The aim is to determine at which biaxial strain in the (001) plane the volume per atom of Ga2AsP (P-4m2) reaches 21.09 Å³, within 0.04 Å³. This is addressed with calculations at the PBEsol level in VASP. Calculations are available only at -3, -2, -1 and 0 %.

The search begins at 0 %, where the result is 21.33 Å³. Stretching a crystal usually gives it more volume, as is known. As the value so far is too high, the search continues with −2 %, which produces 20.85 Å³. On a linear estimate from the last two points, the target would be met at about −1.0 %. A run at −1 %, the nearest setting available, gives 21.09 Å³. This lies within the tolerance, and no further runs are required.